## Density of V (bcc) and the biaxial strain in the (110) plane required for a given value

This entry determines, by calculations with PBEsol in the unnamed code, the biaxial strain in the (110) plane that brings the density of V (bcc) to 6.565 g/cm³ within 0.004 g/cm³. The settings open to calculation are restricted to -0.75, 0, +0.75 and +1.5 %.

Starting at 0 %, one obtains 6.536 g/cm³. Given that stretching a crystal usually lowers its density, a value that is too low points towards −0.75 %. The run at that setting gives 6.566 g/cm³. This falls within the tolerance of the target, so the search ends.